I am looking for a crystal among 11 crystals that contain calcium whose Young's modulus is 181 GPa, within 6 GPa. Each candidate is calculated in turn with PBE in GPAW 26.7.0. Earlier calculations provide the mean nearest-neighbour distance for all candidates, listed here.

| candidate | structure | mean nearest-neighbour distance (Å) |
|---|---|---|
| BaCaHf2O6 | Pmm2 | 2.19 |
| Ca6SbAsN2 | Fm-3m | 2.61 |
| Ca4TeCI2 | C2/m | 2.80 |
| Ca4SeCI2 | C2/m | 2.78 |
| CaCd | CsCl type | 3.33 |
| CaPbB4C4 | I422 | 1.80 |
| BaCa2AsP | P4mm | 2.88 |
| K2Ca2SbAs | P4mm | 3.17 |
| CaO | rock salt | 2.42 |
| CaCdAsI | Pmm2 | 2.78 |
| CaCl2 | fluorite | 2.92 |

Earlier results for crystals that contain calcium show that those with a larger mean nearest-neighbour distance mostly have a lower Young's modulus. This guides the choice of the next candidate. Starting with Ca4SeCI2, the Young's modulus is 54 GPa. Below target. The next choice is BaCaHf2O6, with a smaller mean nearest-neighbour distance of 2.19 Å, giving 191 GPa. That is too high, so the next candidate should have a larger mean nearest-neighbour distance: CaO, with 2.42 Å. It gives 180 GPa. That matches the target of 181 GPa, and the search stops after three runs.